Worked example: which pressure yields the wanted density for CaC2 (I4/mmm)

Problem: at which pressure does the density of CaC2 (I4/mmm) reach 2.38 g/cm³, within 0.01 g/cm³? We answer this with calculations using PET-OMAD-S in UPET. Runs are possible only at the settings 0, 2, 4, 6 and 8 GPa.

The first run is at 0 GPa. It gives 2.30 g/cm³.

We have a value that is too low. It is known that pressure raises the density. That points the search toward 2 GPa. With 2 GPa we obtain 2.38 g/cm³.

The tolerance is met. The search took two runs.